## Finding the biaxial strain in the (11-20) plane at which GaN (wurtzite) has a given in-plane stress

Find the biaxial strain in the (11-20) plane for which the in-plane stress of GaN (wurtzite) equals -3.4 GPa, within 0.6 GPa. The calculations use PBE+D3 and run in VASP. The allowed settings are -1.6, -0.8, +0.8 and +1.6 %. We cannot run a calculation at any other setting.

We start at +1.6 %. The result is 5.8 GPa. The value so far is too high. We know that more stretching needs more tensile stress. So the next setting is +0.8 %, on the side this points to. It gives 3.0 GPa.

By a linear estimate, the target is reached at about -1.03 %. We take -0.8 %, the nearest setting. The run gives -3.0 GPa. This meets the target of -3.4 GPa within the tolerance. The search took three runs.